Exercise: the share of Ba replaced by Sr that gives BaTe (rock salt) a chosen entropy at 298 K

Exercise: at which share of Ba replaced by Sr does the entropy at 298 K of BaTe (rock salt) reach 47.33 J/(K·mol of atoms), within 0.20 J/(K·mol of atoms)? Calculations with PBEsol in VASP 6.6.1 answer this. Runs are possible only at 0, 25, 50, 75 and 100 %.

Run 1, at 0 %, gives 50.04 J/(K·mol of atoms). An end setting was used first and its value is too high. Only one side is left to search, and 25 % comes next, with 49.33 J/(K·mol of atoms).

A linear estimate gives about 95 %. The nearest setting that can be run is 100 %. It gives 45.79 J/(K·mol of atoms). Drawing a straight line through the last two points puts the target near 67 %. We run the nearest setting, 75 %, and get 47.22 J/(K·mol of atoms). The result meets the target 47.33 J/(K·mol of atoms) within the tolerance, so no further run is needed.